For Sn (diamond), the pressure is sought at which the density equals 5.726 g/cm³ within 0.030 g/cm³. The search uses PET-MAD-S 1.6 as implemented in UPET. The set of permitted settings is limited to 0, 0.5, 1 and 2 GPa, and any run must use one of these.

The search begins at 0 GPa, where the value is 5.533 g/cm³.

The value so far is too low. Since pressure raises the density, the next setting lies on the side this indicates, and 1 GPa gives 5.671 g/cm³.

The last step went the right way but not far enough, so the next run is at 2 GPa, further on. It gives 5.797 g/cm³.

Between the adjacent settings 1 GPa and 2 GPa the result crosses 5.726 g/cm³, but neither result is within tolerance, so no available setting qualifies. The closest is 1 GPa (5.671 g/cm³). Interpolating linearly between them gives an estimate of about 1.44 GPa.